Out of 13 films with (001) faces that contain oxygen, which one has an ionisation energy of 5.02 eV, to within 0.10 eV? I calculated the candidates one by one with PBEsol in VASP. From earlier calculations, the mean nearest-neighbour distance of each candidate is already known:

| candidate | crystal structure | film | mean nearest-neighbour distance (Å) |
|---|---|---|---|
| SiGeN2O(001) | P2_1 | 14.4 Å | 1.700 |
| LiGaO2(001) | P4_12_12 | 9.6 Å | 1.834 |
| SnSO(001) | P2_13 | 8.6 Å | 2.140 |
| Mg4ZnO5(001) | Immm | 22.4 Å | 2.077 |
| KBrO4(001) | I4_1/a | 9.8 Å | 1.834 |
| Al2Ge2O7(001) | C2/c | 13.7 Å | 1.748 |
| SrCuO2(001) | Cmcm | 7.8 Å | 2.018 |
| Li2CO3(001) | C2/c | 5.6 Å | 1.484 |
| ScAlO3(001) | Pnma | 9.8 Å | 1.915 |
| TaNO(001) | P2_1/c | 10.2 Å | 1.969 |
| MgGeO3(001) | C2/c | 7.6 Å | 1.788 |
| CaO(001) | rock salt | 11.9 Å | 2.349 |
| HfO2(001) | P4_2/mnm | 6.4 Å | 1.939 |

Earlier results show that, for films with (001) faces that contain oxygen, those with a larger mean nearest-neighbour distance mostly have a lower ionisation energy. The choice of candidates follows this.

1. The first candidate is HfO2(001), with an ionisation energy of 6.49 eV.
2. That is too high, so the next candidate should have a larger mean nearest-neighbour distance: SnSO(001), with 2.140 Å. It gives 6.01 eV.
3. This is too high. Going to a larger mean nearest-neighbour distance leads to CaO(001), at 2.349 Å, which gives 4.11 eV.

At this point there is nothing left to try. The rule we used, together with the values already in hand, puts the mean nearest-neighbour distance of the wanted crystal between 2.140 Å and 2.349 Å, with 5.02 eV as the aim. None of the untried candidates has a value in that range. For reference, CaO(001) came closest at 4.11 eV.